At which biaxial strain in the (0001) plane does the volume per atom of ZrTe2 (CdI2 type) reach 29.2 Å³, within 0.1 Å³? PBE+D3(BJ) calculations in VASP 6.6.1 answer this. Calculations are available only at 0, +1, +2 and +3 %.

The first run, at 0 %, gives 28.4 Å³. The current value is too low, and stretching a crystal usually gives it more volume. This points to +2 % as the next setting. It gives 29.2 Å³. The result lies close enough to 29.2 Å³, within the tolerance, and the search is complete.